### Tuning the minimum direct gap of Si3Ge3N8 (R3) by biaxial strain in the (0001) plane

Sought: the biaxial strain in the (0001) plane that gives Si3Ge3N8 (R3) a minimum direct gap of 4.58 eV ± 0.04 eV. Method: GLLB-SC. Program: GPAW. Lattice parameters and atomic positions come from an earlier relaxation with PBE. Calculations are available only at 0, +0.75, +1.5 and +2.25 %.

The search begins at +0.75 % with a result of 4.35 eV. The result lies below the target. To find out which way the value moves, a run at 0 % is made, giving 4.60 eV. This satisfies the tolerance for the target value 4.58 eV, and the search ends after two runs. Interpolation between the runs puts the exact value of 4.58 eV at about +0.060 %.